# Maximum zone-centre phonon frequency without LO shift of BN (P6_3/mmc) and the shear strain between [11-20] and [1-100] required for a given value

The maximum zone-centre phonon frequency without LO shift of BN (P6_3/mmc) is to be brought to 1366.4 cm⁻¹, within 0.7 cm⁻¹, by adjusting the shear strain between [11-20] and [1-100]. Each run is an optB88-vdW calculation in CP2K 2026.2. Calculations are available at the following settings only: 0, +0.75, +1.5 and +2.25 %.

At 0 %, the starting point, the result is 1352.8 cm⁻¹. The search began at the end of the range. That first value was too low. So the remaining settings all lie on one side. Next comes +1.5 %, which gives 1361.7 cm⁻¹.

Drawing a straight line through the two latest results gives roughly +2.29 %. The run is made at +2.25 %, the nearest available, and returns 1366.6 cm⁻¹. This falls within the tolerance of the target, so the search ends.

All runs are summarised in the table below, in chronological order.

| strain (%) | max. phonon at Γ, no LO shift (cm⁻¹) |
|---|---|
| 0 | 1352.8 |
| 1.5 | 1361.7 |
| 2.25 | 1366.6 |